Problem: determine the strain along [100] under uniaxial stress that gives Al3As2P (Imm2) a mean nearest-neighbour distance of 2.434 Å ± 0.001 Å. Method: revPBE, as run in GPAW. For this question, the available settings are -1, 0, +1 and +2 % only.

We begin at -1 %, which yields 2.430 Å.

Result so far: too low. Physical basis for the next step: stretching a crystal usually moves its atoms apart. Next setting: +1 %, giving 2.438 Å.

The last two results, joined by a straight line, meet the target at about 0.0 %. At 0 %, the available setting closest to this, the result is 2.434 Å.

This meets the target of 2.434 Å within the tolerance. The search is complete.